Task: among 12 crystals that contain yttrium, find one with a mean nearest-neighbour distance of 2.3350 Å, within 0.0600 Å. The mean nearest-neighbour distance is calculated one candidate at a time with MACE-MPA-0 in MACE.

Known in advance, the mean atomic mass of each candidate is listed below:

```
candidate    structure  mean atomic mass (u)
YSc6InN8          Pmm2                  36.6
YSc3In2N6         C2/m                  44.8
LuYH6O6            P-6                  26.1
YScN2           P4/mmm                  40.5
LuY3Si6N8O6         Cm                  34.1
LuYCu6            R-3m                  80.6
YS           rock salt                  60.5
YB6              Pm-3m                  22.0
YZnAlPd          F-43m                  71.9
NaYSe2            R-3m                  67.5
YCo2Si2         I4/mmm                  52.6
YGaH2O4             Pm                  28.1
```

The choice rests on earlier results for crystals that contain yttrium. There, the mean nearest-neighbour distance is mostly larger where the mean atomic mass is higher.

YGaH2O4 comes first, with a mean nearest-neighbour distance of 1.4415 Å. The last result is below the target, so the search moves to a higher mean atomic mass. YS, with 60.5 u, gives 2.7700 Å. A straight line through the last two results puts the target at a mean atomic mass of about 49.9 u. Closest among those left is YCo2Si2 (52.6 u), which gives 2.4289 Å. Joining the last two results by a straight line points to a mean atomic mass of roughly 50.4 u. YSc3In2N6 lies nearest with 44.8 u and yields 2.2891 Å. With this result, the crystal sought is identified.